**Tuning the ionisation energy of HfSeS (single layer) by biaxial strain in its plane**

Goal: an ionisation energy of 6.117 eV (within 0.009 eV) for HfSeS (single layer), reached by changing the biaxial strain in its plane. Calculations were done with PBE in CP2K. Calculations could be set up at 0, +0.75, +1.5 and +2.25 % and at no other settings.

At 0 %, the first calculation gave 6.000 eV. After the first run at the end of the range gave too low a value, the only settings left were on one side of it. We ran +1.5 % next. The result was 6.120 eV.

It lay within the tolerance, and the search stopped there. Interpolated between the runs, exactly 6.117 eV would be reached at about +1.462 %.